This search goes through 13 films that contain phosphorus to find an electron affinity of 4.52 eV, within 0.08 eV. One candidate is calculated at a time, using PBEsol in VASP.

The table below gives the band gap of every candidate, taken from earlier calculations.

| candidate | crystal structure | film | band gap (eV) |
|---|---|---|---|
| Al2AsP(11-20) | R3m | 5.9 Å | 0.261 |
| Ga3Sb2P(10-10) | – | 11 Å, P at the surface | 0.356 |
| AlGa3As3P(11-20) | R3m | 6.0 Å | 0.194 |
| Al5As2P3(100) | Imm2 | 3.9 Å | 2.070 |
| Li3AgPCl(11-20) | R3m | 10.6 Å | 1.500 |
| GaInP2(11-20) | P3m1 | 8.0 Å | 1.622 |
| AlGa4P5(11-20) | R3m | 7.7 Å | 1.147 |
| Sr2Zn2AsPF2(100) | – | 8 Å, P at the surface | 1.163 |
| Na3AlP2(001) | Ibam | 6.7 Å | 0.945 |
| BP(10-10) | wurtzite | 13.8 Å | 0.387 |
| AlB2AsP2(11-20) | P3m1 | 6.7 Å | 0.263 |
| AlGaInP3(010) | Imm2 | 4.0 Å | 1.650 |
| In6AsP5(010) | Cm | 6.3 Å | 0.434 |

Earlier results for films that contain phosphorus show that those with a larger band gap mostly have a smaller electron affinity. This guides the choice of the next candidate.

1. Sr2Zn2AsPF2(100) is calculated first. The result is 2.48 eV.
2. The result is below the target. A crystal with a smaller band gap is next, AlGa3As3P(11-20) at 0.194 eV, and it gives 5.00 eV.
3. Joining the last two results by a straight line suggests a band gap of about 0.379 eV. BP(10-10), at 0.387 eV, is the nearest remaining candidate and gives 4.54 eV.

The result meets the target value 4.52 eV. This crystal is the one sought, found after three runs.